For MgZn4O5 (I-4m2), the pressure is to be found at which the lattice parameter c equals 22.499 Å within 0.020 Å. To this end, a series of calculations is performed in VASP with PBEsol. Runs were possible at 0, 2.5, 5 and 7.5 GPa only, and the discussion below is confined to these settings.

At 0 GPa, the initial calculation yields a value of 22.638 Å. At 5 GPa, the calculation gives 22.348 Å. This setting was selected because the preceding value was too high and because pressure usually shortens the lattice parameters.

Linear estimation from the two latest runs suggests a setting of about 2.4 GPa. The nearest available choice, 2.5 GPa, is calculated next and yields 22.491 Å. The deviation from the target is within the tolerance. The search is accordingly complete after three runs.